## Crystals of space group R-3 that contain bismuth screened by elastic constant C12

Here the question is which of 8 crystals of space group R-3 that contain bismuth reaches an elastic constant C12 of 53.04 GPa, give or take 2.00 GPa. The elastic constant C12 is computed for one candidate at a time, with PET-OMat-S in UPET. Earlier calculations provide the mean nearest-neighbour distance of all candidates, listed here.

\begin{tabular}{lr}
\hline
candidate & mean nearest-neighbour distance (Å) \\
\hline
Ba2TaBiS6 & 2.63 \\
LaPb2BiO6 & 2.27 \\
AlFeBi2O6 & 2.05 \\
LaFe2BiO6 & 2.07 \\
Li2BiSbS6 & 2.52 \\
Li2NbBiO6 & 1.99 \\
TiFeBi2O6 & 2.09 \\
PdPt3Bi8 & 2.81 \\
\hline
\end{tabular}

We can use a trend from earlier results for crystals of space group R-3 that contain bismuth: those with a larger mean nearest-neighbour distance mostly show a lower elastic constant C12. Ba2TaBiS6 is the first candidate. Its result is 61.09 GPa. Because the last result is too high, the next choice is PdPt3Bi8, a crystal with a larger mean nearest-neighbour distance (2.81 Å). It gives 53.98 GPa. This matches the target of 53.04 GPa within the tolerance, so this crystal is the one we were looking for, found after two runs.